### Screening crystals that contain niobium for a given formation energy

The search looks among 14 crystals that contain niobium for one with a formation energy of -2.4600 eV/atom, within 0.1000 eV/atom. Each candidate is calculated in turn with r2SCAN in VASP.

For each candidate, the mean nearest-neighbour distance was calculated earlier. These values appear below.

```json
[
  {"candidate": "NbW3Si7Ge", "structure": "Cm", "mean nearest-neighbour distance (Å)": 2.616},
  {"candidate": "TaNb2Al2W3", "structure": "C2", "mean nearest-neighbour distance (Å)": 2.604},
  {"candidate": "YScTaNbO8", "structure": "P2", "mean nearest-neighbour distance (Å)": 1.960},
  {"candidate": "HfNb2N3", "structure": "P2/m", "mean nearest-neighbour distance (Å)": 2.199},
  {"candidate": "TiNbCu6", "structure": "Pmm2", "mean nearest-neighbour distance (Å)": 2.523},
  {"candidate": "NbW4MoSi8Ge4", "structure": "Amm2", "mean nearest-neighbour distance (Å)": 2.624},
  {"candidate": "NbCu3S4", "structure": "P-43m", "mean nearest-neighbour distance (Å)": 2.326},
  {"candidate": "HfTa2NbO8", "structure": "Imm2", "mean nearest-neighbour distance (Å)": 2.014},
  {"candidate": "Ta2NbP3", "structure": "P3m1", "mean nearest-neighbour distance (Å)": 2.406},
  {"candidate": "ZrNbSi4", "structure": "C2/m", "mean nearest-neighbour distance (Å)": 2.530},
  {"candidate": "HfNbCr2Mo4", "structure": "P4/mmm", "mean nearest-neighbour distance (Å)": 2.702},
  {"candidate": "Ta2NbAlCN3", "structure": "Pmm2", "mean nearest-neighbour distance (Å)": 2.116},
  {"candidate": "Nb2MoN3", "structure": "P-3m1", "mean nearest-neighbour distance (Å)": 2.184},
  {"candidate": "CsNb2BiO7", "structure": "P4/mmm", "mean nearest-neighbour distance (Å)": 2.110}
]
```

The search was guided by earlier results for crystals that contain niobium. In these, the formation energy is mostly higher where the mean nearest-neighbour distance is larger. The search begins with NbW4MoSi8Ge4, which gives -0.2023 eV/atom. This lies above the target. A smaller mean nearest-neighbour distance is needed. Ta2NbAlCN3 has 2.116 Å and gives -0.9599 eV/atom. The result is above the target. So the next candidate has a smaller mean nearest-neighbour distance: YScTaNbO8, at 1.960 Å. It gives -3.4891 eV/atom. A straight line through the last two results puts the target at a mean nearest-neighbour distance of about 2.023 Å. Of the remaining candidates, HfTa2NbO8 comes nearest, with 2.014 Å. It gives -3.0650 eV/atom. The last two results define a straight line. It reaches the target near a mean nearest-neighbour distance of 2.091 Å. CsNb2BiO7, with 2.110 Å, is closest. It yields -2.4720 eV/atom. This crystal is the one sought. The search needed five runs in total.